Using the unnamed code with PBE, we locate the pressure at which Si (Cmcm) reaches a mean nearest-neighbour distance of 2.315 Å to within 0.003 Å. The available settings are limited to 0, 2, 4, 6 and 8 GPa.

We start at 0 GPa and obtain 2.354 Å.

So far the result is too high. From physics, pressure usually brings the atoms closer together. This points to 4 GPa, and the run gives 2.316 Å.

This value is within the tolerance, which ends the search.